This part of the work searches over pressure for GeTe (R3m) until its volume per atom matches 26.6 Å³ to within 0.1 Å³, using PBEsol calculations in SIESTA 5.4.2. The available settings are 0, 1, 2 and 4 GPa, and nothing in between can be run.

The first run, at 2 GPa, gives 26.0 Å³. Our current value is too low, and pressure lowers the volume per atom. That tells us which side to search, so the next setting was 0 GPa, giving 27.0 Å³. The linear estimate from the two most recent runs is about 0.8 GPa, so we went to the nearest available setting, 1 GPa. That gives 26.6 Å³. We are now within the tolerance of the target, so no further runs are needed. In total the search took three runs.